I have 12 crystals with the wurtzite structure to choose from, and I want one with a volume per atom of 15.41 Å³ within 0.60 Å³. I compute the volume per atom for one candidate at a time, with r2SCAN in VASP. Here is the mean atomic mass of every candidate, known in advance.

| candidate | mean atomic mass (u) |
|---|---|
| CuI | 95 |
| SiC | 20 |
| ZrC | 52 |
| RuAs | 88 |
| SiGe | 50 |
| InS | 73 |
| CuBr | 72 |
| CdS | 72 |
| InN | 64 |
| CuCl | 49 |
| MgO | 20 |
| CuF | 41 |

Among crystals with the wurtzite structure, earlier results show that a higher mean atomic mass mostly goes with a larger volume per atom. I let this guide which candidate to try. The first candidate is MgO, with a volume per atom of 11.73 Å³. The value is below the target. I therefore chose CuF, with its higher mean atomic mass of 41 u, and got 11.34 Å³. For CuF the value moved the wrong way, contrary to what the rule of thumb suggests. So the mean atomic mass does not decide everything, and I carry on. Since the result is too low, I moved to ZrC, whose mean atomic mass is higher at 52 u. The result is 15.44 Å³. This crystal is the one that matches the target of 15.41 Å³, so the search is complete.